In this part we want to find the strain along [010] under uniaxial stress at which the minimum direct gap of KLiTa2O6 (Pmm2) reaches 2.92 eV, within 0.01 eV. To answer this we ran calculations with LAK in VASP. The geometries were relaxed first, using PBE, and then kept fixed for these calculations. Only the settings -1.6, -0.8, 0, +0.8 and +1.6 % were possible for the runs.

The run at +1.6 % comes out at 2.88 eV.

The value from the first run, at the extreme setting, was too low. With only one direction left to go, we moved on to +0.8 %. This run gave 2.92 eV.

That lies within the tolerance of the target, so no more runs are needed.